## Which of the crystals that contain nitrogen has the minimum direct gap I want?

Which of 13 crystals that contain nitrogen has a minimum direct gap of 1.5 eV, within 0.1 eV? I calculated the minimum direct gap with AM05 in SIESTA 5.4.2, one candidate at a time. The geometries were relaxed beforehand, using PBE. The table gives the mean atomic mass of each candidate, which I knew beforehand:

| candidate | structure | mean atomic mass (u) |
|---|---|---|
| GaAl3N4 | Cm | 25.84 |
| Sc3AlGa2N6 | Cm | 32.11 |
| GaInN2 | P4/nmm | 53.14 |
| Al2GaBN4 | Pm | 23.82 |
| ScInN2 | P4/nmm | 46.95 |
| AlGaInN3 | P3m1 | 42.26 |
| ScAlInN3 | P3m1 | 38.13 |
| Sc6InN7 | Immm | 34.47 |
| Ba3BiN | P6_3/mmc | 127.00 |
| Al2GaInN4 | P3m1 | 36.82 |
| YSc2InN4 | Pmm2 | 43.71 |
| InAlN2 | P4/nmm | 42.45 |
| Sc3AlGa2N6 | P3m1 | 32.11 |

For crystals that contain nitrogen, earlier results show a clear tendency: a higher mean atomic mass mostly comes with a smaller minimum direct gap. I let this guide the choice. First up is YSc2InN4, with a minimum direct gap of 0.9 eV. That is too low, so next comes a crystal with a lower mean atomic mass: GaAl3N4, with 25.84 u. It gives 3.4 eV. A straight line through the last two results puts the target at a mean atomic mass of about 39.42 u. Of the remaining candidates, ScAlInN3 comes nearest (38.13 u), and it gives 1.5 eV. With this, the search is over: this crystal is the one I was after.